The mean nearest-neighbour distance of PtIr6 (R-3m) is to be brought to 2.7275 Å, within 0.0006 Å. The required strain along [0001] under uniaxial stress is found by runs with PET-OMat-S, done in UPET 0.3.1. Calculations can be carried out at -0.5, 0, +0.5 and +1 %, and at no other settings.

The first run is made at 0 %. It gives 2.7236 Å.

The present value is too low. The side to search is set by a known relation: stretching a crystal usually moves its atoms apart. Accordingly +0.5 % is used. It yields 2.7279 Å.

This lies within the tolerance of the target. The search is finished after two runs.

Interpolated between runs, the exact value 2.7275 Å would lie at about +0.453 %.